The volume per atom of Cs2TiCu2Se4 (P4_2/mcm) as a function of pressure

The question here is which pressure gives Cs2TiCu2Se4 (P4_2/mcm) a volume per atom of 26.007 Å³, within 0.070 Å³, and we settled it with PBEsol calculations in GPAW. The available runs are restricted to 0, 0.5, 1, 1.5 and 2 GPa, and intermediate settings were not computed.

A first calculation at 1.5 GPa yields 25.350 Å³. The value so far is too low, and since pressure lowers the volume per atom, the next run moved to 1 GPa, which gave 25.674 Å³.

A straight line through the last two runs reaches the target at about 0.49 GPa. The nearest available setting is 0.5 GPa, which gives 26.032 Å³. This is within the tolerance, which ends the search after three runs.

Taken together, the runs described above are shown in the table below in the sequence in which they were done.

| pressure (GPa) | volume per atom (Å³) |
|---|---|
| 1.5 | 25.350 |
| 1 | 25.674 |
| 0.5 | 26.032 |